For Sn2Pb3Te3Se2 (Imm2), the goal is a mean nearest-neighbour distance of 3.005 Å, with a tolerance of 0.004 Å. The setting to vary is the share of Se replaced by S, and each run is an LDA calculation in CP2K. The available runs cover 0, 25, 50, 75 and 100 % and nothing in between.

Starting from 75 %, the calculation gives 2.967 Å. To see which way the value moves after a first result that is too low, we add a run at 25 % and obtain 3.006 Å. The value meets the target of 3.005 Å within the tolerance. The search is complete after two runs. Exactly 3.005 Å would lie at about 26.3 %, judging by interpolation between the runs.